The question addressed is at which share of Sn replaced by Ge the maximum zone-centre vibration frequency of SiSn (zinc blende) reaches 348.32 cm⁻¹, within 3.00 cm⁻¹. This is answered by PBEsol calculations in VASP 6.6.1. Calculations can be carried out only at the following settings: 0, 25, 50, 75 and 100 %.

A first run was made at 75 %, giving 389.24 cm⁻¹. As the value is too high and the direction could not yet be judged, a second run was carried out at 100 %. A value of 406.03 cm⁻¹ was obtained. According to a straight line through the last two points, the target lies at about 14 %. A run at the nearest setting, 25 %, yielded 356.36 cm⁻¹. The direction of the last step was correct, but it did not go far enough. At 0 %, further on, 343.48 cm⁻¹ was obtained. Neither 0 % nor 25 % gives a result within the tolerance, although the target of 348.32 cm⁻¹ lies between their results and no setting exists between them. The setting 0 % comes closest, with 343.48 cm⁻¹. A linear estimate puts the target at about 9 %.